The question here is which biaxial strain in the (0001) plane gives CaZn2Sb2 (P-3m1) a volume per atom of 25.16 Å³, within 0.03 Å³, and we settled it with r2SCAN calculations in the unnamed plane-wave code. The available runs are restricted to -1.5, -1, -0.5 and 0 %, and intermediate settings were not computed.

The search began at −0.5 %, where the value is 25.32 Å³. The value so far is too high, and since stretching a crystal usually gives it more volume, the next run moved to −1.5 %, which gave 24.96 Å³. From a straight line through the two latest points, the target should lie at about −0.94 %. The closest setting, −1 %, gives 25.14 Å³. This lies within the tolerance around the target of 25.16 Å³, so the search ends after three runs.